## Target band gap for Sr2IBrCl2 (R3m): scan of biaxial strain in the (0001) plane

Calculations with HSE06@PBE in GPAW 26.7.0 determine the biaxial strain in the (0001) plane that brings the band gap of Sr2IBrCl2 (R3m) to 5.193 eV within 0.009 eV. Geometries come from a relaxation with PBE. Only the settings 0, +1.2, +2.4 and +3.6 % are available for runs.

At +2.4 % the value is 5.315 eV. Too high, direction unknown from one run. Second run at +3.6 % gives 5.376 eV. A straight line through the last two results points to about 0.0 %. The nearest setting, 0 %, gives 5.189 eV. The search is complete after three runs, as this result lies within tolerance.